At which biaxial strain in the (0001) plane does the mean nearest-neighbour distance of Zr2Ti3N5 (R-3m) come to 2.169 Å, within 0.001 Å? This is determined here by calculations with AM05, carried out in SIESTA. Only the settings -1, -0.5, 0, +0.5 and +1 % were available for the runs.

At -0.5 %, the first calculation gives a value of 2.152 Å. At this point the result is too low. It is known that stretching a crystal usually moves its atoms apart. This points the search toward +0.5 %, where the value is 2.164 Å. A linear estimate from the last two results places the target near +0.92 %, so the next run is at +1 %, the closest available setting. It yields 2.169 Å. The result lies within the tolerance, and the search is complete after three runs.